Which of 14 crystals of four elements has a maximum zone-centre phonon frequency without LO shift of 379.01 cm⁻¹, to within 30.00 cm⁻¹, is determined by calculating one candidate after another with PET-MAD-S 1.6 in UPET 0.3.1.

The table below summarizes the mean atomic mass of each candidate, which does not need to be calculated.

```
candidate   structure  mean atomic mass (u)
ZrSi4GeN8         R3m                  27.7
CsPbIBr2         Amm2                 125.4
Zr2TaNbN4       P-6m2                  64.0
Mg2HgTe2S        P3m1                  89.4
Cd7Te5SeS          Cm                 109.7
GaIn2BiSb2       Imm2                 125.3
Al2InBAs4         R3m                  59.9
Mg2Pb3SeS4       Imm2                  87.7
ScAl2Ga3N6       P3m1                  32.7
Ca4NbPS8         C2/m                  38.6
CsGeIBr2         Amm2                  98.4
NaTlSn2I6      P4/mmm                 122.6
ZrHfNb2Si4       Pmmm                  71.0
CaMgNF          I-4m2                  24.3
```

In earlier results for crystals of four elements, the mean atomic mass and the maximum zone-centre phonon frequency without LO shift mostly change in opposite directions. This relation, limited to crystals of four elements, served as a guide in the search.

1. The first candidate is ScAl2Ga3N6, for which a maximum zone-centre phonon frequency without LO shift of 826.22 cm⁻¹ is obtained.
2. A crystal with a higher mean atomic mass is required because the result lies above the target. CsGeIBr2, with a mean atomic mass of 98.4 u, is calculated next and gives 175.77 cm⁻¹.
3. A straight line through the last two results places the target at a mean atomic mass of about 77.9 u. Of the remaining candidates, ZrHfNb2Si4 (71.0 u) comes closest and gives 360.15 cm⁻¹.

As this value lies within the tolerance of the target, the search among the crystals was concluded with this candidate.